The pressure at which ZnO (zinc blende) reaches a target band gap

We look for the pressure at which the band gap of ZnO (zinc blende) reaches 0.82 eV within 0.01 eV, and answer this with revPBE+D3(BJ) calculations in CP2K 2026.2. For the structures, we rely on a prior relaxation with PBEsol. Only the settings 0, 3, 6, 9 and 12 GPa are open to calculation.

The first run, at 0 GPa, gives 0.79 eV.

A first result below the target at the outermost setting leaves only one direction open. The search therefore turns to 6 GPa and finds 0.85 eV.

Drawing a straight line through the last two results, we expect the target at about 3.0 GPa. The nearest setting, 3 GPa, yields 0.82 eV.

The result meets the target within the tolerance, and the search stops after three runs.